Using UPET with PET-OMat-S, we calculate the elastic constant C11 of one candidate at a time until one of the 10 crystals of space group P-3m1 comes within 7.00 GPa of 341.52 GPa.

From earlier calculations we already know the volume per atom of every candidate. These values are collected in the following table.

```
candidate,volume per atom (Å³)
Bi2SbS3,24.7
BaCd2Sb2,33.7
CoCu5Sn6,18.9
Al2PdSi2,17.4
Zr4In2BO,18.9
Ti5TaSi2C4,12.3
CuPtSn2,20.1
Mg2SnS3,20.3
Ga2PbH2,16.3
Hf4In2CN,17.4
```

We can use what is known about crystals of space group P-3m1. In earlier results, those with a larger volume per atom mostly had a lower elastic constant C11, and we choose the next candidate accordingly. We start with CoCu5Sn6. Its elastic constant C11 is 111.43 GPa. Since we are below the target, we move to a smaller volume per atom. The candidate is Ga2PbH2 (16.3 Å³), and it gives 78.13 GPa. This is a reminder that volume per atom is only a guide. The result for Ga2PbH2 went the wrong way, and the search goes on. We fell short, so next comes Ti5TaSi2C4, whose volume per atom of 12.3 Å³ is smaller. Its result is 342.61 GPa. So Ti5TaSi2C4 is the crystal we were looking for, with 342.61 GPa, found in three runs.